A screen of crystals of space group Immm that contain oxygen by density

Which of 9 crystals of space group Immm that contain oxygen had a density of 6.541 g/cm³, within 0.200 g/cm³? The density was calculated for one candidate at a time with PET-OMAD-S in UPET 0.3.1. For each candidate, the mean atomic mass was known beforehand:

| candidate | mean atomic mass (u) |
|---|---|
| Ta2NbWO8 | 63.9 |
| Cd2CuO3 | 56.1 |
| K2Sr3La2O7 | 52.2 |
| SiSn3O8 | 42.7 |
| ZrHf2O6 | 60.5 |
| ZrTiGe2O8 | 34.4 |
| Hf2SnO6 | 63.5 |
| WSi3O8 | 33.0 |
| SiGe3O8 | 31.2 |

For crystals of space group Immm that contain oxygen, earlier results suggested that a higher mean atomic mass usually meant a higher density, so the search followed that lead. First came Ta2NbWO8, and its density turned out to be 9.229 g/cm³. With the result too high, the next pick was SiSn3O8, whose mean atomic mass was lower at 42.7 u. It gave 6.414 g/cm³. The match was close enough to 6.541 g/cm³, and the search among the crystals ended with this one.